Reaching a target lattice parameter a in MgZn4O5 (R3m) by varying the pressure

To find the pressure at which MgZn4O5 (R3m) has a lattice parameter a of 3.1611 Å, within 0.0060 Å, a series of PBEsol calculations was run in VASP. Only the settings 0, 5, 10 and 20 GPa were available for the runs.

We start at 0 GPa, where the calculation yields 3.2280 Å.

At this point the result is too high. It is known that pressure usually shortens the lattice parameters. This points the search toward 10 GPa, where the value is 3.1627 Å. With 3.1627 Å at 10 GPa, the target of 3.1611 Å is met. The search took two runs.